The question here is at which biaxial strain in the (001) plane the density of RbOs2O6 (Fd-3m) reaches 7.022 g/cm³, to within 0.010 g/cm³. We answer it with MACE-MPA-0 calculations in MACE. Runs were not possible at arbitrary settings. We could use -2.25, -1.5, -0.75 and 0 % and no others.

Our first calculation is at 0 %. The result is 6.938 g/cm³. The result so far is too low. Since stretching a crystal usually lowers its density, the next setting should lie on the side that corrects this, so we ran -1.5 %, which gave 7.048 g/cm³.

Since the target falls between what we got at -1.5 % and at 0 %, the next run is at -0.75 %, in between. The result is 6.993 g/cm³. The search ends without a setting that meets the target. The target of 7.022 g/cm³ lies between the results for -1.5 % and -0.75 %, which are neighbouring settings, but neither result is within the tolerance. The closer of the two is -1.5 %, with 7.048 g/cm³. A straight line between the two results reaches the target at about -1.15 %.